The task for ZrHf3N4 (R-3m) is to find the biaxial strain in the (10-10) plane that brings its volume per atom to 12.38 Å³, within 0.02 Å³, using PBE calculations in SIESTA. Runs can be done at 0, +1, +2 and +3 % only.

The search starts at 0 %, which gives 11.91 Å³. Current result is too low, and stretching a crystal usually gives it more volume. That points to +2 %, which comes out at 12.22 Å³.

From the last two runs, a linear estimate gives roughly +3.0 %. The closest setting that can be run is +3 %, and it yields 12.38 Å³. That is within tolerance, so the search stops here.